The question is which of 9 crystals that contain mercury has a density of states near the Fermi level of 0.414 states/eV per atom, to within 0.030 states/eV per atom. Candidates are calculated one after the other with AM05 in SIESTA 5.4.2.

The mean nearest-neighbour distance of every candidate is known from earlier calculations. The following table collects these values.

\begin{tabular}{lr}
\hline
candidate & mean nearest-neighbour distance (Å) \\
\hline
NaSc2HgTe4 (P4/mmm) & 2.98 \\
MgZn2Hg2O5 (C2/m) & 2.13 \\
Hf2Hg (I4/mmm) & 2.99 \\
La6InHgC2 (P4/mmm) & 2.79 \\
Cu2HgPbTe4 (I-42m) & 2.66 \\
HgS (rock salt) & 2.73 \\
Li2HgBi (F-43m) & 3.06 \\
SrHg (CsCl type) & 3.35 \\
Hg2TeS (R3m) & 2.63 \\
\hline
\end{tabular}

For crystals that contain mercury, those with a larger mean nearest-neighbour distance have mostly shown a higher density of states near the Fermi level in earlier results. The choice of the next candidate follows this pattern.

Cu2HgPbTe4 is calculated first. The result is 0.300 states/eV per atom.

The result is below the target. Moving to a larger mean nearest-neighbour distance leads to La6InHgC2, whose mean nearest-neighbour distance is 2.79 Å. The calculation gives 0.953 states/eV per atom.

A linear estimate from the last two results places the target near a mean nearest-neighbour distance of 2.68 Å. The closest remaining candidate is HgS, at 2.73 Å. Its result is 0.430 states/eV per atom.

This is the crystal that was looked for. No further candidate needs to be examined.